Which biaxial strain in the (0001) plane puts the mean nearest-neighbour distance of ZrTi3N4 (R-3m) where I want it

Using PBE in Quantum ESPRESSO 7.5, I vary the biaxial strain in the (0001) plane until the mean nearest-neighbour distance of ZrTi3N4 (R-3m) is 2.186 Å to within 0.002 Å. Runs are possible at -1.5, 0, +1.5 and +3 % and at no other setting.

At 0 % the result is 2.154 Å. Result is too low. From physics, stretching a crystal usually moves its atoms apart. Next I ran +3 %, and it gave 2.187 Å. Good enough: the result is within tolerance, and I made two runs in total. Interpolated between the runs, the setting for exactly 2.186 Å is about +2.91 %.